Finding the pressure that gives AsOF (Cc) a desired minimum direct gap

To find out which pressure gives AsOF (Cc) a minimum direct gap of 4.55 eV, within 0.01 eV, we carry out a series of r2SCAN calculations in GPAW. The crystal structures had been relaxed beforehand with HSE06+D3. Calculations are available only at the following settings: 0, 2, 4 and 8 GPa.

At 0 GPa, the first run gives 4.74 eV.

Starting at the limit of the range, the first run gave too high a value. The remaining settings all lie on one side of it. Of these, 4 GPa comes next. Its run gives 4.55 eV. The result lies within the tolerance of the target value, so no further runs are needed.